The question is at which pressure the mean nearest-neighbour distance of Mo (bcc) reaches 2.7352 Å, within 0.0010 Å. I approached it with spline MEAM calculations in LAMMPS. Runs are possible at 0, 1.5, 3 and 6 GPa and at no other settings.

At 0 GPa, the calculation gives 2.7431 Å.

At this point the result is too high. It is known that pressure usually brings the atoms closer together, so the search moves to 3 GPa. This gives 2.7319 Å.

Linearly, the target would be reached at about 2.1 GPa. The nearest setting available is 1.5 GPa, and it yields 2.7374 Å.

The search ends without a suitable setting. The target of 2.7352 Å lies between the results for 1.5 GPa and 3 GPa, which are neighbouring settings, but neither result falls within the tolerance. The closer of the two is 1.5 GPa, with 2.7374 Å. A linear interpolation between the two results reaches the target at roughly 2.1 GPa.